**The volume per atom of K2Se (antifluorite) as a function of share of Se replaced by S: work so far**

At which share of Se replaced by S does K2Se (antifluorite) reach a volume per atom of 36.822 Å³, within 0.200 Å³? We settle this with r2SCAN calculations done in VASP. The calculations can be done at 0, 25, 50, 75 and 100 % and at no other settings.

The search begins at 50 %, with a result of 35.797 Å³.

That is too low, and one run does not tell us which way to go, so we made a second run at 25 %. It gives 36.787 Å³. This lies close enough to the target value of 36.822 Å³, so no further runs are needed.